We search 11 crystals that contain fluorine for a band gap of 2.589 eV, within 0.200 eV, calculating one candidate after another with PBEsol+D3(BJ) as implemented in GPAW. The structures used here come from a prior relaxation with PBE. The candidates and their known mean atomic mass are as follows.

| candidate | structure | mean atomic mass (u) |
|---|---|---|
| CsPbCl2F | Cmmm | 86.0 |
| CdF2 | fluorite | 50.1 |
| Ba3Mg2CdB3O9F3 | R3 | 38.4 |
| BaSrF4 | Fd-3m | 50.2 |
| CsPbF3 | Amm2 | 79.4 |
| KInF4 | I4/mcm | 38.3 |
| Sr3CaF8 | Pm-3m | 37.9 |
| KTlF4 | I4/mcm | 53.2 |
| Cd2AsF | P-6m2 | 79.7 |
| MgZnF4 | P-42_1m | 27.6 |
| KAuF4 | I4/mcm | 52.0 |

Earlier work on crystals that contain fluorine suggests a helpful rule for them: where the mean atomic mass is higher, the band gap is mostly smaller. This guides the choice. The first candidate is Ba3Mg2CdB3O9F3, with a band gap of 3.405 eV. Too high, so a higher mean atomic mass is called for. The next choice is CdF2, at 50.1 u, and it yields 2.712 eV. That makes it the crystal the search was after, and it ends after two runs.